The biaxial strain in the (0001) plane that gives Si (P6_3/mmc) a chosen density

This entry records a search for the biaxial strain in the (0001) plane at which Si (P6_3/mmc) attains a density of 2.400 g/cm³ to within 0.006 g/cm³, using PBEsol in VASP. Calculations for this entry are available only at -2.25, -1.5, -0.75 and 0 %.

A first calculation at 0 % returns 2.326 g/cm³. So far the result is too low. It is known that stretching a crystal usually lowers its density, so −1.5 % is the natural next step, and it gives 2.384 g/cm³. A linear estimate from the last two results puts the target near −1.91 %, so the next run is at −2.25 %, the closest setting available, and gives 2.413 g/cm³. Between the neighbouring settings −2.25 % and −1.5 % the result passes the target of 2.400 g/cm³, but neither of them lands within the tolerance. The best available is −2.25 %, which gives 2.413 g/cm³, and a straight line drawn between the two results meets the target at about −1.91 %.